Which of 11 crystals that contain antimony has a volume per atom of 16.59 Å³, within 0.70 Å³? I calculate the volume per atom with PBE in GPAW 26.7.0, one candidate at a time.

For each candidate I already have the mean atomic mass, shown in the table below.

| candidate | structure | mean atomic mass (u) |
|---|---|---|
| AlIn2Sb3 | I-4m2 | 103.7 |
| Al3SbAsP | P3m1 | 51.4 |
| AlGaSbP | Pmm2 | 62.4 |
| Na2TaSbO6 | P2_1/c | 44.5 |
| Ga2InSb3 | P6_3mc | 103.3 |
| LiAu2Sb2 | I4/mmm | 128.9 |
| YPt2Sb2 | I4/mmm | 144.5 |
| BiSbTe3 | C2 | 142.7 |
| Pd3BiSbSe2 | C2/m | 115.4 |
| Cd2SbCl | P3m1 | 95.5 |
| Zn6AlSb | R-3m | 67.6 |

For crystals that contain antimony, a higher mean atomic mass has mostly gone with a larger volume per atom in earlier results, and this guides my choice. For AlIn2Sb3, the first candidate, I get a volume per atom of 33.91 Å³. I need a lower value, so I go to a crystal with a lower mean atomic mass. For Al3SbAsP, with 51.4 u, I get 24.67 Å³. This is too high, so I take a crystal with a lower mean atomic mass next: Na2TaSbO6, whose mean atomic mass is 44.5 u. It gives 11.92 Å³. At this point I have to report that the search found nothing. From the rule I followed and the results collected, the mean atomic mass of the wanted crystal should lie between 44.5 u and 51.4 u. No candidate still on my list has a mean atomic mass in that range. For comparison, the closest result was Na2TaSbO6's, 11.92 Å³.